At which biaxial strain in the (001) plane does the density of SiGe3O8 (Immm) come to 5.734 g/cm³, to within 0.010 g/cm³? Calculations with rigid-ion Morse in LAMMPS are used to find out. Calculations are available only at the following settings: -3, -2, -1 and 0 %.

A first calculation at 0 % yields 5.657 g/cm³.
Stretching a crystal usually lowers its density, and the value so far is too low. The next run accordingly uses -1 % and yields 5.739 g/cm³.
This meets the target of 5.734 g/cm³ within the tolerance, and the search stops here.